### Looking through crystals of space group R-3m that contain oxygen for a set refractive index

The task is to find, among 11 crystals of space group R-3m that contain oxygen, one with a refractive index of 1.698, give or take 0.020. Each candidate is calculated in turn with PBEsol in VASP 6.6.1.

The following table shows the minimum direct gap of each candidate. These values come from earlier calculations.

```
candidate   minimum direct gap (eV)
Mg2Al3GaO8                    4.512
Cs2O                          1.492
Ba2SO                         1.983
Cs2CdSe2O6                    3.864
K2CdSe2O6                     4.011
BaMgC2O6                      4.111
Sc3Zn2GaO8                    2.923
Ba2CuO2F                      2.285
K2CaC2O6                      4.400
AgBiO2                        1.998
Rb2CdSe2O6                    3.946
```

The choice of candidates draws on a trend seen in crystals of space group R-3m that contain oxygen. There, a larger minimum direct gap mostly goes with a lower refractive index.

Starting with Rb2CdSe2O6, we get 1.815. This is above the target. A candidate with a larger minimum direct gap should help, and K2CaC2O6 has one, at 4.400 eV. Its result is 1.616. The last two results define a straight line. It reaches the target at a minimum direct gap of roughly 4.213 eV. BaMgC2O6, at 4.111 eV, is the nearest candidate left, and it gives 1.692. This crystal matches 1.698 closely enough. The search is over.